Calculations with UPET at the PET-MAD-S 1.6 level are used to find the shear strain between [100] and [001] at which La5Si3 (I4/mcm) has a mean nearest-neighbour distance of 2.9882 Å ± 0.0007 Å. No runs are provided outside the set 0, +1.2, +2.4 and +3.6 %.

A first calculation at 0 % gives 2.9956 Å. Result of the first run, at an extreme setting: too high. Settings on one side are therefore excluded, and +1.2 % is run next. It gives 2.9933 Å. The last two runs, joined by a straight line, give an estimate of +3.9 %. At +3.6 %, the nearest setting available, the result is 2.9820 Å. A straight line through the last two runs reaches the target at about +2.3 %. The nearest available setting is +2.4 %, which gives 2.9881 Å. This is within the tolerance, and the search ends.